Task: find the biaxial strain in the (010) plane at which the mean nearest-neighbour distance of Si2GeSnO8 (Imm2) reaches 1.837 Å, within 0.002 Å. Calculations with SevenNet-0 in SevenNet 0.13.0. Runs are available only at -2, -1, 0, +1 and +2 %.

First run at 0 % gives 1.816 Å. The result is too low, and stretching a crystal usually moves its atoms apart. That points to +1 %, which was run next and gives 1.827 Å. Estimate by straight line: +1.9 %. Next run at +2 %: 1.837 Å. This is within the tolerance around the target of 1.837 Å, so the search ends here after three runs.